For KMgH3 (cubic perovskite), the biaxial strain in the (001) plane is sought at which the minimum direct gap comes to 4.512 eV, with a tolerance of 0.009 eV. Each run uses PBEsol as implemented in GPAW. The available runs are restricted to the settings -0.75, 0, +0.75 and +1.5 %.

A first calculation at 0 % gives 4.584 eV. This is above the target, and a single run does not show in which direction to move. A second run is therefore made at -0.75 %. It gives 4.620 eV. From the last two runs, a linear estimate puts the target at approximately +1.50 %. The next run is therefore at +1.5 %, the nearest setting available, and gives 4.449 eV. A linear estimate from the last two runs places the target near +0.67 %. The closest setting available, +0.75 %, yields 4.516 eV. The result agrees with the target of 4.512 eV within the tolerance, so no further run is needed.